Strain along [010] under uniaxial stress needed to reach a target volume per atom in MnFe4Ni3Pt2 (Pm)

At which strain along [010] under uniaxial stress does the volume per atom of MnFe4Ni3Pt2 (Pm) reach 12.62 Å³, within 0.01 Å³? This is answered here by calculations with PBE in VASP. Keep in mind that runs exist only for -1, -0.5, 0, +0.5 and +1 %, so the answer must be one of these settings.

At 0 %, the starting point, the result is 12.65 Å³. The value so far is too high. Since stretching a crystal usually gives it more volume, the next setting to try is -1 %, which gives 12.59 Å³. Drawing a straight line through the last two points gives about -0.50 % for the target. The nearest setting we can use is -0.5 %. It gives 12.62 Å³. This is within the tolerance, so the search ends here.